I looked for the strain along [0001] under uniaxial stress at which the density of ScInN2 (R-3m) comes to 6.544 g/cm³, within 0.006 g/cm³, using PBEsol in VASP 6.6.1. Runs are possible only at -0.8, 0, +0.8 and +1.6 %.

Run one, at 0 %: 6.561 g/cm³. The value so far is too high. Since stretching a crystal usually lowers its density, the next run was +0.8 %, which gave 6.530 g/cm³. The search ends without a setting inside the tolerance. 0 % and +0.8 % are neighbours, and 6.544 g/cm³ falls between their results, yet both miss it. +0.8 % comes closest with 6.530 g/cm³. Interpolating linearly between the two gives about +0.44 % for 6.544 g/cm³.